A search among crystals of space group P6_3/mmc for a prescribed band gap

Among 8 crystals of space group P6_3/mmc, a crystal is sought whose band gap equals 3.67 eV to within 0.10 eV. Candidates are calculated one after the other with RPBE in GPAW. The crystal structures used here had previously been relaxed with r2SCAN.

Prior to the search, the mean atomic mass of each candidate is known. These values are given below.

| candidate | mean atomic mass (u) |
|---|---|
| PbSbS2 | 98.27 |
| LuGaO3 | 58.54 |
| CsCdBr3 | 97.01 |
| LuYO3 | 62.37 |
| Ba3SrNb2O9 | 55.29 |
| CsCaBr3 | 82.54 |
| TaPbS2 | 113.07 |
| LuAlO3 | 49.99 |

Within crystals of space group P6_3/mmc, earlier results show a smaller band gap mostly accompanying a higher mean atomic mass, which guides the selection. Starting with LuYO3, the calculation gives a band gap of 3.27 eV. Since the value is too low, a candidate with a lower mean atomic mass follows, namely Ba3SrNb2O9 with 55.29 u. The calculation gives 3.49 eV. The result lies below the target. Moving to a lower mean atomic mass, the next candidate is LuAlO3, at 49.99 u, and it gives 3.66 eV. For LuAlO3, the value of 3.66 eV falls within the tolerance, which concludes the search after three runs.